For NiO2 (CdI2 type), we look for the strain along [1-100] under uniaxial stress that gives a transverse strain of −0.26 %, to within 0.05 %. Each run is an r2SCAN+D3(BJ) calculation in the unnamed code. We can carry out runs at -1.6, -0.8, +0.8 and +1.6 % and at no other settings.

The search opens with a run at −0.8 %, which gives 0.23 %. So far the value is too high. Physics gives a clear hint here: a crystal that is stretched in one direction usually shrinks across it. Following that hint, we move to +0.8 % and obtain −0.25 %. This meets the tolerance, and no further runs are needed.